### Screening crystals that contain tungsten for a target formation energy

The task is to find which of 10 crystals that contain tungsten has a formation energy of -0.243 eV/atom, within 0.020 eV/atom. We shall calculate the formation energy with PBEsol in GPAW 26.7.0, taking one candidate after another.

Earlier calculations give the volume per atom for every candidate, as shown here.

| candidate | structure | volume per atom (Å³) |
|---|---|---|
| HfTiWC | P-6m2 | 14.8 |
| TaW4C5 | P-6m2 | 10.5 |
| HfWSiGe | P2_1/m | 16.0 |
| Ta3Ru5W2 | P4/mmm | 15.1 |
| Zr4W3MoSi8 | Pm | 15.6 |
| V2W2Si5Ge3 | Pm | 13.6 |
| TaW2Mo | P2/m | 16.0 |
| NbW4 | R-3m | 16.0 |
| WC3O8 | C2 | 9.2 |
| TaAgW3 | Cm | 16.2 |

For crystals that contain tungsten, earlier results suggest that the formation energy is mostly higher where the volume per atom is larger. This is our guide in choosing the next candidate.

We start with TaW2Mo, whose formation energy comes out as -0.084 eV/atom. We are above the target, so we go to HfTiWC, whose volume per atom is smaller at 14.8 Å³. This gives -0.220 eV/atom. Since the value is too high, we look for a smaller volume per atom. TaW4C5 has 10.5 Å³, and its result is -0.250 eV/atom. That is within the tolerance. TaW4C5 has the required value, -0.250 eV/atom, found in three runs.